The question taken up next concerns SrTiO3 (cubic perovskite): which strain along [111] under uniaxial stress gives it a uniaxial stress of -4.563 GPa, to within 0.400 GPa? It is settled by calculations with PET-OMAD-S in UPET. Calculations are available at -1.6, -0.8, +0.8 and +1.6 % and at no other settings.

We begin at -0.8 %, where the calculation yields -2.216 GPa.

With the current result too high, the next step follows from the fact that more stretching needs more tensile stress. That step is -1.6 %, and its value is -4.533 GPa.

Since this falls within the tolerance, the search is complete.